# The biaxial strain in the (10-10) plane required for a chosen density in NbP (WC type)

We wish to determine the biaxial strain in the (10-10) plane for which NbP (WC type) has a density of 6.38 g/cm³, allowing a tolerance of 0.01 g/cm³. Each trial is a calculation with optB88-vdW, carried out in SIESTA 5.4.2. The search is restricted to the settings at which runs can be performed, namely -2.25, -1.5, -0.75 and 0 %.

The first run, at 0 %, gives 6.31 g/cm³.
As the value found so far is too low and stretching a crystal usually lowers its density, the search continues with -0.75 %. The result at this setting is 6.36 g/cm³.
The last step went in the right direction but not far enough, so we go further, to -2.25 %. This gives 6.46 g/cm³.
The runs at -2.25 % and -0.75 % bracket the target. A calculation at -1.5 %, between these two, gives 6.41 g/cm³.
Between the neighbouring settings -1.5 % and -0.75 % the result passes through the target value 6.38 g/cm³, but neither setting brings it within the tolerance. The best available choice is -0.75 %, which gives 6.36 g/cm³. A linear estimate between the two results places the target near -1.05 %.